We look for an ionisation energy of 3.758 eV, within 0.040 eV, among 14 films that contain selenium. The ionisation energy is calculated with PBE in Quantum ESPRESSO, one candidate at a time.

From earlier calculations, each candidate has a known band gap. The table collects them.

```
candidate         crystal structure                     film  band gap (eV)
Mg3Zn3Se5S(010)                  Cm                    6.2 Å          2.339
Sb2Te2Se(010)                    Cm                    4.2 Å          1.461
Cd2HgSeS2(11-20)               P3m1                    6.4 Å          1.306
Zn3Se2S(10-10)               P6_3mc                    6.9 Å          1.879
Hg2TeSe(11-20)                 P3m1                    4.6 Å          1.437
ZnSe(10-10)                wurtzite                   10.5 Å          1.644
Na3PSe4(100)                P-42_1c                   11.0 Å          1.494
GeSnSe2(110)                 Cmc2_1                    4.2 Å          1.222
MgZn4Te4Se(100)                Imm2                    6.5 Å          1.405
Sc2Se3(010)                    Pnma                    3.8 Å          2.125
Cd5TeSe4(100)                 I-4m2                    4.5 Å          1.641
Sc2SeC(11-20)                   R3m                    9.5 Å          0.783
Zn2SeS(11-20)                  P3m1                    7.9 Å          2.332
BeSe(11-20)                       –  11 Å, Se at the surface          3.122
```

Earlier results give us a rule of thumb for films that contain selenium. When the band gap is larger, the ionisation energy is mostly higher too. This guides which candidate we try. Our first calculation is for Hg2TeSe(11-20). It gives 5.336 eV. The result is too high. We move to a smaller band gap and take Sc2SeC(11-20) (0.783 eV). It gives 3.781 eV. The search is over after two runs: this crystal is the one we were looking for.